At what strain along [001] under uniaxial stress does Ti3W4 (Fmmm) reach a transverse strain of 0.23 %, within 0.05 %? I worked it out with PBE calculations in VASP. Runs are only possible at -1.6, -0.8, +0.8 and +1.6 %, so I'll stick to those.

I started at -1.6 % and got 0.52 %. So far the value is too high. We know that a crystal that is stretched in one direction usually shrinks across it, so the next setting I tried was -0.8 %. It gave 0.26 %. That meets the target within the tolerance, after two runs.